At which share of Mg replaced by Ba does MgO (rock salt) reach a Poisson's ratio of 0.188, within 0.005? We answer this with PBEsol calculations in Quantum ESPRESSO. We can run at 0, 25, 75 and 100 % only.

First, at 75 %: 0.281. Too high so far. To find the right direction, a second run at 0 % is made, giving 0.187.

The target of 0.188 is thus met within the tolerance after two runs. Between the runs, an interpolation puts exactly 0.188 at about 0.8 %.